### The minimum direct gap of SiGe (zinc blende) as a function of biaxial strain in the (001) plane

This search seeks the biaxial strain in the (001) plane for which SiGe (zinc blende) has a minimum direct gap of 1.727 eV, with a tolerance of 0.006 eV. Each run is a WC calculation performed in FLEUR. The calculations were performed on structures that had been relaxed with PBEsol beforehand. Within this study, a crystal can be evaluated at -1.5, -1, -0.5 and 0 % only.

The search begins at 0 %, where the result is 1.609 eV. The initial calculation was made at an extreme setting and produced a value below the target. This leaves only settings on one side, and the search proceeds to -0.5 %, for which the result is 1.650 eV.

A straight line through the last two results reaches the target at about -1.44 %. The nearest available setting, -1.5 %, gives 1.729 eV. With this result inside the tolerance, the search is complete after three runs.